**Searching crystals of space group P3m1 for a given effective hole mass**

Which of 14 crystals of space group P3m1 has an effective hole mass of 0.244 mₑ, within 0.030 mₑ? To answer this, the candidates are calculated one at a time with PBEsol in CP2K 2026.2. These calculations start from structures relaxed with r2SCAN.

For each candidate, the minimum direct gap is already known from earlier calculations. The following table gives these values.

| candidate | minimum direct gap (eV) |
|---|---|
| ZrHfSnO6 | 3.0 |
| CaTiN2 | 2.0 |
| Zn8Se3S5 | 1.3 |
| TiZnN2 | 1.3 |
| AlGa4InP6 | 0.9 |
| Ti2Si3C5 | 1.2 |
| Mg3Cd3Te5Se | 0.6 |
| TiCdN2 | 0.6 |
| ZrCdN2 | 1.2 |
| HgPb3S4 | 0.8 |
| Zn3HgS4 | 0.7 |
| Mg3HgS4 | 1.2 |
| Cd3HgS4 | 0.4 |
| ZrZnN2 | 2.6 |

The choice is guided by earlier results. For crystals of space group P3m1, those with a larger minimum direct gap mostly show a larger effective hole mass. First, AlGa4InP6 is calculated. The result is 0.302 mₑ. The result is too high. The next candidate is Zn3HgS4, with a smaller minimum direct gap of 0.7 eV. It gives 0.375 mₑ. The result for Zn3HgS4 goes the wrong way. The minimum direct gap is therefore not the only factor. The search continues. We need to bring the value down, so the next crystal should have a smaller minimum direct gap. We pick Cd3HgS4 (0.4 eV) and get 0.183 mₑ. The result is too low. The next candidate is Mg3Cd3Te5Se, with a larger minimum direct gap of 0.6 eV. It gives 0.265 mₑ. This crystal is the one sought. The search took four runs.